The goal is a work function of 4.85 eV for ZrTiTe4 (single layer), within 0.01 eV. We change the biaxial strain in its plane and calculate the work function with PBEsol, using VASP 6.6.1. Pick the setting from this list: -3, -1.5, 0, +1.5 and +3 %. Other values cannot be run.

We start at 0 %. The result is 4.91 eV. Too high. With only one run, the direction is unknown. So we try +3 % next and get 4.97 eV.

A straight line through the last two runs reaches the target at about −3.0 %. The nearest available setting is −3 %. It gives 4.76 eV. The target lies between the results at −3 % and 0 %. So we try −1.5 %, which lies between them. The result is 4.85 eV. This is close enough to 4.85 eV. We stop after four runs.